The in-plane stress of ZrNbSiGe (Pmmm) and the biaxial strain in the (100) plane that delivers it

The aim here is to find the biaxial strain in the (100) plane at which ZrNbSiGe (Pmmm) has an in-plane stress of 0.82 GPa, give or take 0.20 GPa, using calculations with PBEsol in GPAW. Only certain settings are open to the calculations here, namely -1, -0.5, +0.5 and +1 %.

A first calculation at −1 % comes out at −1.84 GPa. So far the value is too low. Since more stretching needs more tensile stress, the next setting to try is −0.5 %, which gives −0.90 GPa. A linear estimate from the last two runs points to roughly +0.41 %, so the next run is at +0.5 %, the nearest available, giving 0.89 GPa. That is within the tolerance, so the search stops here.